We want the biaxial strain in the (0001) plane at which GaBO3 (R-3c) has a mean nearest-neighbour distance of 1.491 Å, to within 0.001 Å, and we find it with PBEsol calculations in VASP. Runs are possible at -2.4, -1.2, 0, +1.2 and +2.4 %, and at no other settings.

We start at 0 % and get 1.505 Å. The value so far is too high. Since stretching a crystal usually moves its atoms apart, the next setting to try is -2.4 %, which gives 1.491 Å. That is close enough, and the search ends.